Search among crystals of space group Cm for a specified minimum direct gap

A crystal with a minimum direct gap of 1.625 eV, within 0.050 eV, was searched for among 12 crystals of space group Cm. To this end, the minimum direct gap was computed with GPAW, using PBEsol, for one candidate at a time. The crystal structures had been relaxed beforehand with PBE.

The following table gives the known mean atomic mass for each candidate.

| candidate | mean atomic mass (u) |
|---|---|
| InAlN2 | 42.45 |
| Ga8As7P | 69.58 |
| Si3Pb2C5 | 55.87 |
| AlGaInAs3 | 72.72 |
| CdSiGe2S5 | 49.56 |
| ZrTi3O8 | 30.23 |
| Al2Ga3InP6 | 46.98 |
| Si3Sn2C5 | 38.17 |
| Al2Ga2SbAs3 | 67.49 |
| Ga4B3P7 | 37.72 |
| AlGa2SbAs2 | 73.01 |
| Mg2Cd3Te4Se | 97.52 |

Earlier results for crystals of space group Cm show that those with a higher mean atomic mass mostly have a smaller minimum direct gap. This trend was used to guide the choice of candidates.

For Mg2Cd3Te4Se, the first candidate, the minimum direct gap was calculated as 0.998 eV. Since the value fell short of the target, AlGa2SbAs2, with a lower mean atomic mass of 73.01 u, was calculated next, yielding 0.323 eV. With AlGa2SbAs2, the result departed from the target despite the rule of thumb, so the mean atomic mass is evidently not decisive on its own. The search was then continued. A crystal with a lower mean atomic mass was required, since the result was too low. For Si3Sn2C5, with 38.17 u, the calculation yielded 1.603 eV. This crystal is therefore the one that was sought, and the search was ended.